Which of 8 crystals that contain lead has a mean nearest-neighbour distance of 2.9530 Å, within 0.0600 Å? Candidates were calculated one after another with PBEsol in GPAW 26.7.0.

Known values of the mean atomic mass for all candidates are given in the following table.

```
candidate,mean atomic mass (u)
Si5SnPbC5 (P3m1),43.9
Rb2Pb3Bi (R-3m),166.9
MgPbSeS (P4/mmm),85.6
TaPb2BiO6 (Amm2),90.0
Ba3Pb2 (P4_32_12),165.3
SiGeSnPbO8 (Pmmm),46.2
InCuPb2 (P4/mmm),148.2
HgPbSeS (P3m1),129.7
```

Among crystals that contain lead, a higher mean atomic mass has mostly gone with a larger mean nearest-neighbour distance in earlier results. The search was guided by this relation.

Starting with SiGeSnPbO8, we obtain a mean nearest-neighbour distance of 1.9159 Å. Next, HgPbSeS was chosen for its higher mean atomic mass of 129.7 u, since the previous value was too low. It yields 2.6541 Å. Following the linear estimate of about 163.5 u for the mean atomic mass, the next candidate was Ba3Pb2 (165.3 u), which yields 3.3734 Å. From the last two results, a straight line meets the target at a mean atomic mass of roughly 144.5 u. Among those left, InCuPb2 is nearest with 148.2 u, and its result is 3.1839 Å. With the results in hand and the search rule applied, the wanted crystal is expected to have a mean atomic mass between 129.7 u and 148.2 u. Among the candidates not yet tried, none lies in that range, and the search therefore ends here. The closest value was found for InCuPb2, namely 3.1839 Å.